For W (fcc), the volume per atom is sought at which the pressure equals −25 GPa to within 1 GPa. The calculations employ PBE0 and were run in VASP. Runs are possible at 16.062, 16.244, 16.396 and 17.735 Å³ and at no other settings.

The initial run was made at 16.062 Å³ and produced 3 GPa.

It is established that a smaller volume means a higher pressure. Given that the value so far is too high, the next setting to examine is 16.244 Å³, and its result is −1 GPa.

On a straight-line estimate through the last two results, the target lies at about 17.34 Å³. The next run was therefore made at 17.735 Å³, the nearest possible setting, and gave −24 GPa.

This value agrees with the target of −25 GPa within the tolerance, and the search ends here.